# Finding the share of Ga replaced by In at which AlGa5P6 (Pm) reached the lattice parameter b we wanted

We wanted to find the share of Ga replaced by In at which AlGa5P6 (Pm) had a lattice parameter b of 4.161 Å, give or take 0.010 Å. For that we ran PET-OMat-S in UPET 0.3.1. Only the settings 0, 40, 60, 80 and 100 % are admissible for the calculations.

The first run, at 0 %, gave 3.894 Å. That first run, at the outermost setting, gave a value that was too low. Nothing lay past it, so we went the other way to 40 %, and the result was 3.992 Å. The direction was right, but we had not gone far enough. We continued to 80 %, which came out at 4.098 Å. The last change helped but fell short, so the next run went further, at 100 %, and gave 4.155 Å. That was within the tolerance, so we stopped there.

The runs we described are gathered here in the order in which we carried them out.

```
share replaced (%)  b (Å)
0                   3.894
40                  3.992
80                  4.098
100                 4.155
```